To find the strain along a shortest lattice vector under uniaxial stress that gives AlSe (single layer) a mean nearest-neighbour distance of 2.462 Å (within 0.001 Å), we ran a series of PBEsol calculations in GPAW. Keep in mind that the calculations are available at -0.75, 0, +0.75 and +1.5 % and at no other settings.

At 0 %, the result is 2.458 Å. The current value is too low, and stretching a crystal usually moves its atoms apart. This points to +1.5 % as the next setting. The run gives 2.466 Å.

From a linear estimate through the last two points, the target should be reached at roughly +0.75 %. Running at the nearest setting, +0.75 %, gives 2.462 Å. That meets the target within the tolerance, which ends the search after three runs.